Which biaxial strain in the (0001) plane gives Co2Ni2Pd (R-3m) a density of 9.621 g/cm³, to within 0.020 g/cm³? Calculations with SevenNet-l3i5 in SevenNet are used to find out. Consider only -1, 0, +1 and +2 %, since runs at any other setting are not possible here.

Start with -1 %. The result is 9.751 g/cm³. The value so far is too high. Since stretching a crystal usually lowers its density, the next setting is +1 %. It gives 9.482 g/cm³. The line through the two most recent results meets the target at roughly 0.0 %. Rounded to an available setting, this is 0 %, giving 9.612 g/cm³. The result is within the tolerance of the target value, so no further run is needed. The search took three runs.